## Which share of O replaced by N gives YAlO3 (R32) the wanted lattice parameter c

We searched for the share of O replaced by N that gave YAlO3 (R32) a lattice parameter c of 13.82 Å, within 0.01 Å. The calculations used PBEsol in the unnamed code. We could run the calculations at 0, 2.38, 4.17 and 16.67 % and at no other settings.

A first run at 0 % came out at 13.77 Å.

The first run sat at the edge of the available settings, and its value came out too low. That left one side to search. 2.38 % came next and gave 13.79 Å.

A straight line through the last two runs reached the target at about 6.0 %. The nearest available setting was 4.17 %. It gave 13.82 Å.

This lay within the tolerance of the target, so we stopped.